**A target maximum zone-centre phonon frequency without LO shift among crystals of space group R3c**

We look for a crystal among 10 crystals of space group R3c whose maximum zone-centre phonon frequency without LO shift is 874.47 cm⁻¹, to within 20.00 cm⁻¹. Candidates are calculated one by one with PET-OMAD-S in UPET 0.3.1.

The table below lists the mean nearest-neighbour distance of each candidate, taken from earlier calculations.

```json
[
  {"candidate": "ScInO3", "mean nearest-neighbour distance (Å)": 2.072},
  {"candidate": "ScGaO3", "mean nearest-neighbour distance (Å)": 1.960},
  {"candidate": "GaInO3", "mean nearest-neighbour distance (Å)": 1.979},
  {"candidate": "K3SbS3", "mean nearest-neighbour distance (Å)": 2.729},
  {"candidate": "AlInO3", "mean nearest-neighbour distance (Å)": 1.934},
  {"candidate": "Na3SbS3", "mean nearest-neighbour distance (Å)": 2.620},
  {"candidate": "LiTaO3", "mean nearest-neighbour distance (Å)": 1.944},
  {"candidate": "ScAlO3", "mean nearest-neighbour distance (Å)": 1.913},
  {"candidate": "LiNbO3", "mean nearest-neighbour distance (Å)": 1.916},
  {"candidate": "LiOsO3", "mean nearest-neighbour distance (Å)": 1.929}
]
```

In earlier results for crystals of space group R3c, the maximum zone-centre phonon frequency without LO shift was mostly lower when the mean nearest-neighbour distance was larger. The next candidate is chosen with this in mind. Starting with AlInO3, we obtain 670.54 cm⁻¹. Too low. Moving to a smaller mean nearest-neighbour distance, the search takes LiNbO3, at 1.916 Å, which returns 864.45 cm⁻¹. This crystal is the one the search was for. It took two runs to find it.